Among 8 crystals of space group C222, we search for one with a maximum zone-centre phonon frequency without LO shift of 250 cm⁻¹, within 40 cm⁻¹. Candidates are calculated one at a time with PET-MAD-S 1.6+D3(BJ) in UPET 0.3.1. Earlier calculations provide the volumes per atom below for the candidates.

```
candidate,volume per atom (Å³)
Si2GeO6,14.43
ZrHfF8,12.03
Mg6Te4SeS,29.80
Hg6Te4SeS,32.27
Cd6Te4SeS,31.76
HfSi2O6,16.75
Al5InP6,21.01
ZrHf2TiO8,13.38
```

The choice is guided by earlier results for crystals of space group C222: where the volume per atom is larger, the maximum zone-centre phonon frequency without LO shift is mostly lower.

First, HfSi2O6 is calculated: 1143 cm⁻¹.

Too high, so we move to a larger volume per atom: Hg6Te4SeS, with 32.27 Å³, gives 226 cm⁻¹.

This lies within tolerance, so this crystal is the one sought.